### Picking one of the crystals that contain lanthanum by its elastic constant C12

We want to find, among 11 crystals that contain lanthanum, one whose elastic constant C12 is 73.77 GPa to within 6.00 GPa. Each candidate is calculated in turn with MACE-MPA-0 in MACE.

From previous calculations we already know the formation energy of each candidate. These values are listed here.

```
candidate  structure  formation energy (eV/atom)
LaInTeO          R3m                       -1.82
LaSm            R-3m                        0.00
Sr2LaIrO6        R-3                       -2.44
CaLaPO          R-3m                       -2.14
LaNdB4C4        P4/m                       -0.48
La2Al8Ru      P4/mmm                       -0.40
LaScIn2O6      P-6m2                       -2.44
KLaSn2O6       Fm-3m                       -2.17
LaYGa2O6      P4/mmm                       -2.68
CsLaBi        I4/mmm                       -0.56
CaLaAlO4        I4mm                       -3.35
```

To pick candidates, we rely on what earlier results for crystals that contain lanthanum show: those with a higher formation energy mostly have a lower elastic constant C12.

The first candidate is LaYGa2O6, and its elastic constant C12 comes out as 128.38 GPa. That is too high, so a crystal with a higher formation energy is next: LaInTeO, whose formation energy is -1.82 eV/atom. It gives 59.12 GPa. From a straight line through the previous two points, the target should correspond to a formation energy near -2.00 eV/atom. CaLaPO, with -2.14 eV/atom, is the closest candidate left and comes out at 50.64 GPa. Contrary to the rule of thumb, CaLaPO takes us further from the target, which shows that the formation energy alone does not decide the outcome. We carry on from here. Because the result is too low, we choose Sr2LaIrO6 next, whose formation energy of -2.44 eV/atom is lower. Its value is 98.59 GPa. Fitting a straight line through the two most recent results gives a formation energy of about -2.28 eV/atom, and the nearest remaining candidate, KLaSn2O6 at -2.17 eV/atom, yields 75.72 GPa. This crystal meets the tolerance, and the search closes after five runs.